This entry finds the biaxial strain in the (0001) plane at which the band gap of W2Mo2Te5Se3 (P3m1) reaches 0.34 eV, within 0.01 eV. Calculations with rev-vdW-DF2 in VASP 6.6.1 supply each value. Only the settings -1.6, -0.8, 0 and +0.8 % are available for this search.

A first run at 0 % returns 0.25 eV. The result lies below the target. A second run at −1.6 % shows the direction and gives 0.43 eV. A straight line through the two latest results meets the target near −0.80 %. The closest available setting is −0.8 %, which gives 0.34 eV. This meets the target of 0.34 eV within the tolerance, so no further run follows.